Among 13 point defects in crystals that contain nitrogen, one with a substitution energy of 3.00 eV is sought. The tolerance is 0.20 eV. Calculations use PBEsol in VASP and cover one candidate per run.

For each candidate, the change in volume per atom was calculated earlier. The table below collects these values.

```
candidate,crystal structure,defect,change in volume (%)
Hf2Ti2CN3,P4/mmm,"B-doped, cell of 32 atoms",0.577
HfMoN2,P-6m2,"O-doped, cell of 36 atoms",0.205
GaAlN2,Cm,"Zn-doped, cell of 36 atoms",0.730
YAlN2,R-3m,"Mg-doped, cell of 28 atoms",-2.343
ZrHfN2,P-6m2,"Sc-doped, cell of 36 atoms",-0.295
BN,wurtzite,"O-doped, cell of 36 atoms",0.608
HfTiN2,P4/mmm,"Ta-doped, cell of 32 atoms",-0.602
ZnN2O6,Pa-3,"Au-doped, cell of 36 atoms",3.051
Ga2InN3,Cmc2_1,"Al-doped, cell of 24 atoms",-3.055
TiTaCN,R3m,"S-doped, cell of 28 atoms",3.636
Zr4Ni2N,Fd-3m,"Sn-doped, cell of 28 atoms",-0.490
Y2Sc3GaN6,P3m1,"Sr-doped, cell of 48 atoms",0.896
Al4PN3,P3m1,"Te-doped, cell of 32 atoms",1.190
```

For point defects in crystals that contain nitrogen, earlier results link the change in volume per atom to the substitution energy. A larger change in volume per atom mostly means a higher substitution energy. Candidates are chosen accordingly. The search starts with Sr-doped Y2Sc3GaN6. The calculated substitution energy is 3.95 eV. Too high. The next pick is O-doped HfMoN2, whose change in volume per atom is smaller, at 0.205 %. It gives −0.73 eV. The target should lie near a change in volume per atom of 0.756 %, by a straight line through the last two results. Zn-doped GaAlN2 has 0.730 %, the nearest value left. The calculation gives 4.41 eV. The last two results define a straight line. It reaches the target near a change in volume per atom of 0.586 %. B-doped Hf2Ti2CN3 is the nearest candidate left, at 0.577 %. It gives 0.62 eV. Since the value is too low, O-doped BN follows. Its change in volume per atom of 0.608 % is larger. The calculation gives 3.03 eV. The condition is fulfilled by this crystal. No further candidates are examined.